We want to find the biaxial strain in the plane normal to [001] at which IrO2 (rutile) has a volume per atom of 10.81 Å³, within 0.01 Å³. To find it, we use calculations with r2SCAN, carried out in the unnamed plane-wave code. Calculations are available only at the following settings: 0, +0.27, +1.27 and +1.6 %.

Our starting point is 0 %, which gives 10.61 Å³. The value so far is too low. Since stretching a crystal usually gives it more volume, the next setting should lie on the side this indicates, so we try +0.27 %. It gives 10.65 Å³. Taking the last two runs and joining them with a straight line, we expect the target at roughly +1.35 %. The closest available setting, +1.27 %, gives 10.80 Å³. The search therefore ends after three runs, since the result is within the tolerance.